The aim is to find the share of Sn replaced by Ge at which Sn2SeS3 (C2) attains a mean nearest-neighbour distance of 2.4328 Å (tolerance 0.0090 Å). Calculations with r2SCAN in the unnamed code are used to answer this. Only the settings 0, 25, 50, 75 and 100 % are accessible to the calculations.

The run at 25 % returns 2.3555 Å.

This is too low. As a single run does not show which direction to take, a second run is made at 50 %. It gives 2.2792 Å.

Since the previous step was in the wrong direction, the search turns to 0 %. The result is 2.4343 Å.

This lies within the tolerance, and the search ends here.

The table below lists all runs described above, in the order in which they were carried out.

| share replaced (%) | mean nearest-neighbour distance (Å) |
|---|---|
| 25 | 2.3555 |
| 50 | 2.2792 |
| 0 | 2.4343 |